The question considered here is which biaxial strain in the (001) plane gives Sn2SeS3 (Ima2) a density of 4.44 g/cm³, to within 0.01 g/cm³. It is answered with SevenNet-0 calculations carried out in SevenNet. The set of settings at which calculations were possible is limited to -1, 0, +1 and +2 %.

The first calculation, at 0 %, gives 4.50 g/cm³. At this stage the result is too high. It is known that stretching a crystal usually lowers its density, and the search therefore moves to +1 %. This setting gives 4.43 g/cm³. With this result inside the tolerance, the search is complete after two runs.